**Identifying a crystal with a specified volume per atom among crystals of space group Cm**

Calculations with PBE+D3(BJ) in VASP 6.6.1 were used to find which of 10 crystals of space group Cm has a volume per atom of 20.77 Å³, within 0.60 Å³. We calculated one candidate at a time.

The candidates and their known mean atomic mass are listed below.

| candidate | mean atomic mass (u) |
|---|---|
| Sn4SeS7 | 65 |
| GaSb3Te6 | 120 |
| Ga4N3Cl3 | 43 |
| GaB3As2N2 | 35 |
| BiSb3TeSe2S3 | 96 |
| As4Se3S3 | 63 |
| As2Se2S | 68 |
| Sn2Te2SeS | 101 |
| TiSn2Se5S | 79 |
| Al2B4P3N3 | 19 |

Earlier results for crystals of space group Cm show that those with a higher mean atomic mass mostly have a larger volume per atom. This trend guides the choice of candidates.

The first candidate was Sn2Te2SeS, with a volume per atom of 27.11 Å³.

To lower the result, the next candidate needed a lower mean atomic mass. As4Se3S3, with 63 u, gave 21.72 Å³.

Since the value was above the target, we chose a crystal with a lower mean atomic mass. The choice was Ga4N3Cl3, at 43 u, which gave 19.34 Å³.

After three runs, no candidate met the search criterion. The values obtained, together with the selection rule, place the mean atomic mass of the sought crystal between 43 u and 63 u. No remaining untested crystal has a mean atomic mass in that range. The nearest value, 21.72 Å³, was obtained for As4Se3S3.